Calculations with LDA in the unnamed plane-wave code are used to search 12 crystals that contain zirconium for one with a formation energy of -0.652 eV/atom, within 0.100 eV/atom. Only one candidate is calculated at a time. The table below lists the mean nearest-neighbour distance of the candidates, taken from earlier calculations.

```
candidate           mean nearest-neighbour distance (Å)
Zr2MoN3 (Immm)                                     2.20
Zr2HfWCl12 (R-3m)                                  2.38
LaZrAlPbO6 (F-43m)                                 2.07
Zr3Ti3C4 (P3m1)                                    2.15
NaLaZr2O6 (Fm-3m)                                  2.20
ZrTi2VSi4 (Pmmm)                                   2.55
ZrSiGe2O8 (C2/m)                                   1.83
Zr4Co7Ge6 (Im-3m)                                  2.47
ZrSiGe4Sn2 (Pm)                                    2.51
PbZrO3 (P4mm)                                      2.12
ZrSiGe2O8 (Cmm2)                                   1.84
SrSc2ZrO6 (R32)                                    2.03
```

Earlier results for crystals that contain zirconium show that those with a larger mean nearest-neighbour distance mostly have a higher formation energy. This is used to guide the choice of the next candidate. For ZrSiGe2O8 (C2/m), taken first, the formation energy comes out as -2.642 eV/atom. As the result is too low, Zr2MoN3 is taken next, its mean nearest-neighbour distance of 2.20 Å being larger. The calculation gives -1.603 eV/atom. From a linear estimate based on the last two results, the target should be met at a mean nearest-neighbour distance near 2.54 Å. The closest candidate left is ZrTi2VSi4, with 2.55 Å, for which -0.526 eV/atom is obtained. A straight line through the last two results puts the target at a mean nearest-neighbour distance of about 2.51 Å. Of the remaining candidates, ZrSiGe4Sn2 comes nearest (2.51 Å), and it gives 0.212 eV/atom. The outcome for ZrSiGe4Sn2 moves away from the target, so the mean nearest-neighbour distance is seen to be an imperfect guide. The search is continued with the remaining candidates. As the result is too high, Zr2HfWCl12 is taken next, its mean nearest-neighbour distance of 2.38 Å being smaller. The calculation gives -1.542 eV/atom. A straight-line estimate gives a mean nearest-neighbour distance of approximately 2.45 Å for the target. Of the candidates left, Zr4Co7Ge6 lies nearest, at 2.47 Å, and a value of -0.726 eV/atom is found. This crystal is therefore the one sought, and the search is ended.